Here we search 11 crystals that contain arsenic for a maximum zone-centre phonon frequency without LO shift of 372.25 cm⁻¹, allowing 10.00 cm⁻¹. The calculations use PBEsol+D3 in GPAW and treat one candidate at a time. Earlier calculations provide the mean nearest-neighbour distance of every candidate, which we collect here.

| candidate | structure | mean nearest-neighbour distance (Å) |
|---|---|---|
| AlBAsN | R3m | 1.7863 |
| AlAs | rock salt | 2.6120 |
| GaAs | rock salt | 2.6420 |
| Al3AsP2 | P3m1 | 2.3732 |
| InAs | zinc blende | 2.6164 |
| In2BiAs | P-4m2 | 2.7055 |
| GaAlAs2 | P-4m2 | 2.4474 |
| GaInAsP | P3m1 | 2.4641 |
| AlAs | zinc blende | 2.4491 |
| GaAs | zinc blende | 2.4498 |
| Ga2AsP | P3m1 | 2.3887 |

The choice is guided by what earlier results show for crystals that contain arsenic. Within this group, a larger mean nearest-neighbour distance mostly comes with a lower maximum zone-centre phonon frequency without LO shift.

We begin with AlAs (rock salt), which gives 205.58 cm⁻¹.

The result is below the target. We therefore choose a candidate with a smaller mean nearest-neighbour distance, namely Ga2AsP at 2.3887 Å, and obtain 365.42 cm⁻¹.

With this, the target of 372.25 cm⁻¹ is met, and the search among the crystals ends.